We seek the share of Te replaced by O for which the calculated entropy at 298 K of ZnTe (zinc blende) equals 29 J/(K·mol of atoms) within 1 J/(K·mol of atoms). All runs use PBEsol in VASP 6.6.1. Calculations are available only at the following settings: 0, 25, 75 and 100 %.

The search starts at 0 %. The result there is 41 J/(K·mol of atoms).

An extreme setting was used first, and the value it produced is above the target. Because no setting lies further out, the search proceeds inward to 75 %, which gives 29 J/(K·mol of atoms).

Since this value is within the tolerance, no further run is needed. In total, the search took two runs.